Runs with HSE06 in VASP 6.6.1 determine at which thickness of a hydrogen-capped film with (111) faces the electron affinity of Ge (diamond) comes to 3.899 eV, within 0.006 eV. Structures were relaxed beforehand with PBE. No settings other than 6.7, 10, 13.3 and 16.6 Å are available for runs.

Starting at 13.3 Å gives 3.876 eV. The result lies below the target, and a single run gives no direction. The run at 6.7 Å gives 3.777 eV. The change was in the wrong direction. A run at 16.6 Å yields 3.900 eV. The target is met at 16.6 Å with 3.900 eV, after three runs.